Finding the pressure at which NbBiO4 (Cmmm) reaches a given density

In this exercise, the pressure is varied until the density of NbBiO4 (Cmmm) equals 7.417 g/cm³ within 0.030 g/cm³. The values are calculated with PBEsol using GPAW 26.7.0. Runs may be carried out at 0, 4, 8, 12 and 16 GPa, and at no other settings.

At 0 GPa, the initial run gives 7.253 g/cm³.

As the value found so far is too low and pressure raises the density, the search continues with 8 GPa. The result at this setting is 7.588 g/cm³.

From a linear estimate based on the last two runs, the target should be reached at about 3.9 GPa. The run at 4 GPa, the nearest possible setting, gives 7.428 g/cm³.

This agrees with the target within the tolerance, and the search concludes.